## Locating a crystal with a given transverse speed of sound among crystals that contain sulfur

Among 10 crystals that contain sulfur, the one with a transverse speed of sound of 2.81 km/s, within 0.09 km/s, is sought. The transverse speed of sound is calculated for one candidate at a time, with PBEsol+D3(BJ) in GPAW. Earlier work provides volume per atom for each candidate, as listed in the following table.

| candidate | structure | volume per atom (Å³) |
|---|---|---|
| Sr4TeS3 | Pm-3m | 28.1 |
| Cd2SeS | P-4m2 | 25.5 |
| Li2S | antifluorite | 14.6 |
| Li2S | P6_3/mmc | 14.8 |
| Zn4SeS3 | P-43m | 19.4 |
| Sr4Te3S | Pm-3m | 32.5 |
| Li2S | Pnma | 13.4 |
| Hg2SeS | P-4m2 | 26.5 |
| BeCdSeS | P3m1 | 19.8 |
| TlCuS2 | P-4m2 | 21.1 |

Earlier results for crystals that contain sulfur show that those with a larger volume per atom mostly have a lower transverse speed of sound. This is used to guide the choice.

For Sr4Te3S, taken first, a transverse speed of sound of 2.30 km/s is found. The value is too low. The next candidate, Sr4TeS3, has a smaller volume per atom (28.1 Å³). For it, 2.76 km/s is obtained. The crystal sought has therefore been found.